Among 9 crystals of space group Cmmm that contain fluorine, one with a band gap of 6.1 eV is sought. The tolerance is 0.3 eV. Candidates are calculated one after another with PBEsol in the unnamed plane-wave code.

For each candidate, the volume per atom is already known from previous calculations. The table collects these values.

```
candidate	volume per atom (Å³)
LaSc2F9	19.16
NbNF	12.55
Sc2InF9	16.75
VPF	14.14
MnCoF4	12.22
YSc2F9	17.62
TaNF	12.57
RbKAl2F8	13.48
KBiF4	20.37
```

The choice of candidates is guided by earlier results. For crystals of space group Cmmm that contain fluorine, those with a larger volume per atom mostly have a larger band gap.

Candidate 1 is TaNF, with a band gap of 0.0 eV. The value is below the target. The next candidate should have a larger volume per atom. LaSc2F9 has 19.16 Å³, and it gives 6.1 eV. The target of 6.1 eV is reached within the tolerance. This crystal is the answer, found after two runs.